The density of Hf2Ag (I4/mmm) should come to 12.65 g/cm³, within 0.03 g/cm³. Runs with MACE-MPA-0 in MACE 0.3.16 search for the pressure that gives it. Settings are limited to 0, 1.5, 3 and 6 GPa.

The first run, at 0 GPa, gives 12.51 g/cm³. Because pressure raises the density, a value that is too low points to 1.5 GPa as the next setting. It gives 12.67 g/cm³. This is within tolerance of the target, so the search ends.